Screening crystals that contain nickel for a chosen product of resistivity and mean free path

Among 12 crystals that contain nickel, find one with a product of resistivity and mean free path of 6.486 ×10⁻¹⁶ Ω m² (tolerance 0.400 ×10⁻¹⁶ Ω m²). Calculations: PBEsol in VASP, one candidate per run.

Previous calculations provide the volume per atom for each candidate, listed below.

```
candidate	structure	volume per atom (Å³)
Ni3Cu	P-6m2	10.6
CoNiCu2	P4mm	10.9
TiAlNiRu	P4mm	13.1
CoNiRu2	P-6m2	11.9
Fe2CoNi	P-6m2	10.6
Al3CoNiRh	P4mm	12.1
FeNiPt	P3m1	12.6
AlCoNi	half-Heusler	13.3
AlCoNiRu	F-43m	11.8
Al3NiPt	P3m1	14.7
Zr2Ni	I4/mcm	17.7
YNi2GeB2	I4/mmm	12.9
```

Among crystals that contain nickel, those with a larger volume per atom have mostly had a larger product of resistivity and mean free path in earlier results. That guides which candidate to try.

CoNiCu2 goes first and gives a product of resistivity and mean free path of 8.330 ×10⁻¹⁶ Ω m². Since the value is too high, the next candidate is Ni3Cu, whose volume per atom is smaller (10.6 Å³). Result: 6.378 ×10⁻¹⁶ Ω m². That is the one, so no further candidates need to be checked.